Among 8 crystals that contain sulfur, we search for one with an effective hole mass of 0.80 mₑ, within 0.02 mₑ. Candidates are calculated one at a time with optB88-vdW in CP2K 2026.2. Structural relaxation preceded these calculations and was done with r2SCAN. The band gap of each candidate is known from earlier calculations:

```
candidate    structure  band gap (eV)
Mg3Zn4HgS8         R3m            1.7
SrSeS             Cmme            1.0
HfSnS4            Imma            0.4
SrS2            I4/mmm            1.6
Cd2Bi2S4IBr         Cm            1.8
Sc2GeS4          I-4m2            0.6
Zn2Cd3Se2S3         Cm            0.9
MgZn4Hg3S8         R3m            0.8
```

For crystals that contain sulfur, earlier results show band gaps and effective hole masses rising together in most cases, and the choice of candidates follows this.

First, Zn2Cd3Se2S3 is calculated: 0.25 mₑ. Since the value falls short of the target, SrS2 follows, with a larger band gap (1.6 eV) and a result of 0.84 mₑ. This is too high, so a crystal with a smaller band gap is next: SrSeS, at 1.0 eV. It gives 0.79 mₑ. SrSeS meets the target with 0.79 mₑ, after three runs.